For Ge3C (P-4m2), we look for the share of Ge replaced by Ga that gives a lattice parameter a of 3.665 Å (within 0.004 Å). Calculations with PBE in CP2K 2026.2 will tell us. The available settings are 0, 4.17, 8.33 and 16.67 %. No values in between can be computed here.

Run one, at 4.17 %, gives 3.641 Å. We are too low, and one point says nothing about the slope. Next we run at 16.67 %, and get 3.578 Å. The last step went the wrong way. So we go to the other side, to 0 %. It gives 3.663 Å. This is within the tolerance, and the search ends. In total we made three runs.